## Searching films with (100) faces for a given density of states near the Fermi level

The task: find, among 12 films with (100) faces, a crystal whose density of states near the Fermi level is 0.32 states/eV per atom within 0.02 states/eV per atom. We run r2SCAN+SOC in the unnamed code, one candidate at a time.

Earlier calculations provide the mean nearest-neighbour distance for every candidate, listed in the following table.

```
candidate      crystal structure                    film  mean nearest-neighbour distance (Å)
IrO2(100)                      –   9 Å, O at the surface                                1.949
BaAg2Ge2(100)             I4/mmm                   4.6 Å                                2.695
LaMg2Zn2(100)             I4/mmm                   8.6 Å                                2.729
Ir2SeO3(100)                   –  9 Å, Se at the surface                                2.017
RuSn2(100)                I4/mcm                   9.5 Å                                2.670
Ir2SO3(100)                    –   9 Å, S at the surface                                1.999
Zr2TaGe2(100)             P4/mbm                  10.4 Å                                2.678
ZnGaCuIr(100)              I-4m2                   9.5 Å                                2.537
Ta4W(100)                   I4/m                   7.3 Å                                2.718
VRh8(100)                 I4/mmm                   8.0 Å                                2.571
Cu2AgSn(100)                   –  7 Å, Cu at the surface                                2.639
Zr2WSi2(100)              P4/mbm                  13.3 Å                                2.573
```

Among films with (100) faces, a larger mean nearest-neighbour distance has mostly gone with a higher density of states near the Fermi level in earlier results. That guides which candidate we try. For Cu2AgSn(100), the first candidate, the density of states near the Fermi level is 0.41 states/eV per atom. Above the target, so a smaller mean nearest-neighbour distance is next: ZnGaCuIr(100) with 2.537 Å. Result: 0.33 states/eV per atom. That matches the target 0.32 states/eV per atom within the tolerance, so this is the crystal we wanted.